**Searching crystals that contain molybdenum for a target elastic constant C33**

Calculations with PET-OMat-S in UPET, made for one candidate at a time, are to find which of 12 crystals that contain molybdenum has an elastic constant C33 of 289.1 GPa, within 20.0 GPa. Previous calculations provide the mean nearest-neighbour distance for all candidates.

| candidate | structure | mean nearest-neighbour distance (Å) |
|---|---|---|
| ZrMoN2 | P4/mmm | 2.229 |
| Zr2Rh3Mo | R-3m | 2.699 |
| ZrMo2CN2 | P3m1 | 2.180 |
| VMoC | P3m1 | 2.056 |
| Ti3Mo2N5 | R-3m | 2.123 |
| VMoN2 | P312 | 2.109 |
| Ta2CrMoN4 | P3m1 | 1.947 |
| NbMoGe4 | P4/mmm | 2.732 |
| TaWMoC2 | R3m | 2.149 |
| Al5AgWMo | P4/mmm | 2.745 |
| ZrHfMo4N6 | P3m1 | 2.199 |
| TlMo6Te8 | R-3 | 2.755 |

Among crystals that contain molybdenum, a larger mean nearest-neighbour distance has mostly gone together with a lower elastic constant C33 in earlier results, and the choice of candidates follows this trend.

First, TlMo6Te8 is calculated. Its elastic constant C33 comes out as 111.8 GPa. Too low a result calls for a smaller mean nearest-neighbour distance. The choice falls on ZrMoN2, whose mean nearest-neighbour distance is 2.229 Å, and it gives 524.6 GPa. This is too high, so a crystal with a larger mean nearest-neighbour distance comes next: Zr2Rh3Mo, with a mean nearest-neighbour distance of 2.699 Å. It gives 334.2 GPa. To bring the value down, a crystal with a larger mean nearest-neighbour distance is needed. Al5AgWMo, with 2.745 Å, gives 247.5 GPa. The result is too low. The next candidate therefore has a smaller mean nearest-neighbour distance: NbMoGe4, at 2.732 Å, which gives 288.7 GPa. With this result the search is complete after five runs, and this crystal is the one sought.